I search for the pressure at which the lattice parameter c of BaSrTi2O6 (Pm) comes to 7.94 Å, accepting a deviation of 0.01 Å. Each run is a PBE calculation in Quantum ESPRESSO 7.5. I can only carry out calculations at 0, 2, 4 and 6 GPa and at no other setting.

Starting at 0 GPa, I get 8.06 Å. 4 GPa is the next setting I try, because the value is too high and pressure usually shortens the lattice parameters. It yields 7.94 Å. With this I have met the target of 7.94 Å after two runs.